# Tuning the band gap of KNbO3 (R3m) by changing the pressure

In this example we wanted to know at which pressure the band gap of KNbO3 (R3m) reached 2.13 eV, within 0.01 eV. We answered this with PBEsol calculations in VASP 6.6.1. We restricted ourselves to 0, 2, 4 and 6 GPa, because no calculations could be carried out at any other setting.

We began with a run at 2 GPa, which gave 2.04 eV. The value was below the target, but a single run did not show the direction to move in. We tried 0 GPa next and got 2.13 eV. This met the target of 2.13 eV within the tolerance, so we stopped.